Question: which pressure gives LiHgB2C2 (P-3m1) a mean nearest-neighbour distance of 1.8904 Å, within 0.0010 Å? It is answered by runs with PBE+D4 in CP2K 2026.2. Only the following settings are available: 0, 2, 4, 6 and 8 GPa.

The first run, at 0 GPa, gives 1.9092 Å.

The value so far is too high. Since pressure usually brings the atoms closer together, the next setting is 4 GPa, which gives 1.8962 Å.

The straight line through the last two points meets the target near 5.8 GPa. Next, then, is 6 GPa, with 1.8906 Å.

Here the result meets the target of 1.8904 Å within the tolerance, and the search is finished.